Protocol: selecting one of the crystals that contain iron by its maximum instantaneous d-shell moment

The question is which of 11 crystals that contain iron has a maximum instantaneous d-shell moment of 2.13 μB, within 0.04 μB. I calculate the maximum instantaneous d-shell moment for one candidate at a time with PBEsol+DMFT in w2dynamics. The geometries had been relaxed with PBEsol before I ran these calculations. The calculations assume a paramagnet at 600 K.

From earlier calculations I already have the maximum lasting d-shell moment for every candidate:

| candidate | structure | max. lasting moment of a d shell (μB) |
|---|---|---|
| FeCo4Ni3 | P-6m2 | 2.044 |
| MnFe | R-3m | 0.655 |
| FeCo8 | I4/mmm | 1.702 |
| FeGePb | Ima2 | 1.365 |
| FeCo2Ni | Pmm2 | 1.760 |
| GaFe2AgTe4 | P1 | 2.737 |
| GaFe2AgTe4 | C2 | 2.741 |
| FeP | I4/mmm | 1.058 |
| Fe2S3 | R-3c | 0.181 |
| Al2InFe3Co6 | Immm | 2.564 |
| ZrFePb | Ima2 | 0.469 |

Among crystals that contain iron, a larger maximum lasting d-shell moment has mostly gone with a larger maximum instantaneous d-shell moment in earlier results. I let this guide my choice.

My first calculation is for GaFe2AgTe4 (C2). It gives 2.87 μB. Since the result exceeds the target, I choose FeP, with a smaller maximum lasting d-shell moment of 1.058 μB. It yields 1.97 μB. The linear estimate points to a maximum lasting d-shell moment of about 1.357 μB. I take FeGePb, whose maximum lasting d-shell moment of 1.365 μB is nearest among the remaining ones, and get 2.11 μB. The result is close enough to 2.13 μB, so this crystal is my answer.